What we set out to find was the thickness of a film with (110) faces that brought the work function of ZrOs (CsCl type) to 4.41 eV within 0.01 eV, using PBE calculations in the unnamed code. Only the settings 7, 9.3, 11.6 and 13.9 Å are admissible for the calculations.

The first run, at 13.9 Å, gave 4.26 eV.

That first run, at the outermost setting, gave a value that was too low. Nothing lay past it, so we went the other way to 9.3 Å, and the result was 4.35 eV.

The direction was right but the step was too short. The next run, further on at 7 Å, gave 4.41 eV.

That was within the tolerance, so we stopped there.